Finding the strain along [001] under uniaxial stress that gives Al2GaP3 (Cm) a chosen band gap

Using PBE in Quantum ESPRESSO 7.5, we look for the strain along [001] under uniaxial stress that brings the band gap of Al2GaP3 (Cm) to 1.52 eV, within 0.01 eV. The answer has to come from a fixed set of settings, because runs are possible only at 0, +1.5, +3 and +4.5 %.

The first run, at 0 %, gives 1.67 eV. Our first choice is the setting at one end of the range, and the result is too high. Only one side is left to search. We continue with +3 %, which gives 1.52 eV. This is within the tolerance, so the search stops here.